Tuning the Fermi velocity of V (bcc) by pressure

The aim is to find the pressure at which the Fermi velocity of V (bcc) reaches 4.22 ×10⁵ m/s, within 0.03 ×10⁵ m/s. This is determined by a series of r2SCAN calculations in GPAW. Within this study, a crystal can be evaluated at 0, 3, 6 and 12 GPa only.

The first run, at 0 GPa, gives 4.03 ×10⁵ m/s.

The initial calculation was made at an extreme setting and produced a value below the target. This leaves only settings on one side, and the search proceeds to 6 GPa, for which the result is 4.17 ×10⁵ m/s.

Although the change was in the right direction, the target was not reached. Continuing to 12 GPa yields 4.30 ×10⁵ m/s.

The settings 6 GPa and 12 GPa are neighbours, and the target of 4.22 ×10⁵ m/s lies between their results, but neither result is within the tolerance. The closer of the two is 6 GPa, with 4.17 ×10⁵ m/s. A linear interpolation between them reaches the target at about 8.3 GPa.

The complete set of runs, arranged in the order in which they were made, is given in the table below.

```
pressure (GPa)  mean Fermi velocity (×10⁵ m/s)
0                                         4.03
6                                         4.17
12                                        4.30
```